**Search over pressure for a set change in volume per atom in TiAl (P4/mmm)**

This brief seeks the pressure that brings the change in volume per atom of TiAl (P4/mmm) to -8.9 % within 0.4 %, using MACE-MPA-0 in MACE. Runs can be performed only at 5, 10, 15 and 20 GPa.

First run: -11.4 % at 20 GPa.

The first run used a setting at one end of the available range, and its value was too low. Only settings on one side therefore remain, and the next is 15 GPa, which gives -9.1 %.

That is close enough to -8.9 %, and the search finishes here.